## Selection from crystals with the half-Heusler structure by minimum optical phonon frequency

Which of 13 crystals with the half-Heusler structure has a minimum optical phonon frequency of 157.35 cm⁻¹, within 4.00 cm⁻¹? Candidates are calculated one after another with LDA in GPAW.

The following table gives the mean atomic mass of each candidate, known in advance.

| candidate | mean atomic mass (u) |
|---|---|
| ScRhS | 60 |
| LiZnP | 34 |
| LiAgS | 49 |
| LuNiSb | 118 |
| ZnGaAu | 111 |
| LiZnN | 29 |
| HfNiSi | 88 |
| TiNiGe | 60 |
| LiZnAs | 49 |
| TiRhAs | 75 |
| HfPdSn | 135 |
| LiZnSb | 65 |
| LiHgP | 80 |

In choosing among the candidates, use is made of the observation that, for crystals with the half-Heusler structure, a higher mean atomic mass mostly goes with a lower minimum optical phonon frequency. TiRhAs is calculated first, giving 224.40 cm⁻¹. Too high. A higher mean atomic mass is chosen next, that of LuNiSb (118 u), which yields 167.07 cm⁻¹. The linear estimate based on the last two results is a mean atomic mass of 125 u. HfPdSn, with 135 u, is the closest candidate left, and 157.26 cm⁻¹ is obtained. The crystal sought is thus identified after three runs.